Candidates are calculated one after another until one has a maximum zone-centre phonon frequency without LO shift of 932.5 cm⁻¹, within 20.0 cm⁻¹. The pool holds 15 crystals that contain nitrogen. The method is PET-OMAD-S in UPET 0.3.1. The mean atomic mass of each candidate is already known. The table lists it.

```
candidate   structure  mean atomic mass (u)
Y2GaN3             Cm                  48.3
La3Si2N3O4       Immm                  48.2
TiTaN            P31m                  80.9
MgGeN2           P3m1                  31.2
GaIn4As3N8       P3m1                  54.1
HfVCN             R3m                  63.9
HfTaCN         P4/mmm                  96.4
AlIn5As2N4         Cm                  67.2
HfTiCN             Cm                  63.1
Ca3TlN          Pm-3m                  67.7
Cu4BN2Cl       P4/mmm                  41.1
Sc5AlN6          P31m                  28.0
Ga4SbAs2N        Pmm2                  70.6
Hf3NbN4          Cmmm                  85.6
YAlGa4N6         P3m1                  39.9
```

The choice of candidate follows a rule for crystals that contain nitrogen. In earlier results, a higher mean atomic mass mostly came with a lower maximum zone-centre phonon frequency without LO shift.

The first candidate is Hf3NbN4. Its maximum zone-centre phonon frequency without LO shift comes out as 574.8 cm⁻¹. The target is higher. Hence HfTiCN is tried, whose mean atomic mass is lower at 63.1 u. Its value is 707.7 cm⁻¹. A result that is too low calls for a lower mean atomic mass. The candidate La3Si2N3O4 has 48.2 u. It yields 929.9 cm⁻¹. This crystal meets the target of 932.5 cm⁻¹. The search ends here.